### Share of In replaced by Sc needed for a given transverse speed of sound in InN (rock salt)

This search varies the share of In replaced by Sc for InN (rock salt). The target is a transverse speed of sound of 3.58 km/s, give or take 0.10 km/s. The calculations use r2SCAN in VASP 6.6.1. Calculations can be done for 0, 25, 50, 75 and 100 % and for no other setting.

At 75 %, the first run yields 5.18 km/s. The value is too high. With one point the direction is unclear. At 50 %, the second run gives 4.44 km/s. The last two runs, joined by a straight line, hit the target near 21 %. The closest available setting is 25 %, which gives 3.92 km/s. A straight line through the two latest points suggests 9 %. Running at 0 %, as close as the settings allow, gives 3.59 km/s. The result lies within the tolerance. No further runs are needed.

The table below lists all runs in the order they were made.

| share replaced (%) | transverse speed of sound (km/s) |
|---|---|
| 75 | 5.18 |
| 50 | 4.44 |
| 25 | 3.92 |
| 0 | 3.59 |